**Finding the biaxial strain in the (010) plane that gives Sn2SeS (Pmn2_1) the wanted minimum direct gap**

Here the target is a minimum direct gap of 0.70 eV for Sn2SeS (Pmn2_1), within 0.02 eV, and the quantity we vary is the biaxial strain in the (010) plane. Calculations are done with rev-vdW-DF2 in Quantum ESPRESSO 7.5. Keep in mind that calculations are available only at -2, -1, 0, +1 and +2 %, so the answer has to be one of these settings.

Starting at 0 %, we find 0.86 eV. Since the result lies above the target and a single run shows no trend, we add a run at +2 %. It gives 1.00 eV. From the last two runs, a linear estimate gives roughly -2.3 %. The closest available choice is -2 %, where we find 0.70 eV. This meets the target of 0.70 eV within the tolerance, so no further runs are needed.